# Target formation energy within crystals that contain zirconium

This entry searches 10 crystals that contain zirconium for a formation energy of -1.0481 eV/atom. A deviation of 0.0700 eV/atom is accepted. Each candidate is calculated in turn with optB88-vdW in CP2K. The following table shows the mean nearest-neighbour distance for each candidate. The values come from earlier calculations.

```json
[
  {"candidate": "Zr3HfC4", "structure": "Cmmm", "mean nearest-neighbour distance (Å)": 2.3349},
  {"candidate": "ZrTe", "structure": "WC type", "mean nearest-neighbour distance (Å)": 2.9507},
  {"candidate": "Zr3HfCN3", "structure": "Amm2", "mean nearest-neighbour distance (Å)": 2.2776},
  {"candidate": "ZrHfTi6N8", "structure": "P2/m", "mean nearest-neighbour distance (Å)": 2.1530},
  {"candidate": "ZrSnTe4", "structure": "P2/m", "mean nearest-neighbour distance (Å)": 2.9517},
  {"candidate": "CaLa2Zr", "structure": "P-3m1", "mean nearest-neighbour distance (Å)": 3.4507},
  {"candidate": "ZrTa2N3", "structure": "P-3m1", "mean nearest-neighbour distance (Å)": 2.2122},
  {"candidate": "Zr4Ge3Sn", "structure": "P3m1", "mean nearest-neighbour distance (Å)": 2.7553},
  {"candidate": "ZrHfBr8", "structure": "P2", "mean nearest-neighbour distance (Å)": 2.5532},
  {"candidate": "ZrHfSi2Ge2", "structure": "C2", "mean nearest-neighbour distance (Å)": 2.7138}
]
```

Among crystals that contain zirconium, a larger mean nearest-neighbour distance mostly goes with a higher formation energy. This rule comes from earlier results. It is used to pick the next candidate. The calculation for ZrTa2N3 comes first. Its formation energy is -1.4831 eV/atom. The target is higher. Hence Zr3HfC4 is tried, whose mean nearest-neighbour distance is larger at 2.3349 Å. Its value is -1.0718 eV/atom. This crystal meets the target of -1.0481 eV/atom. The search ends here.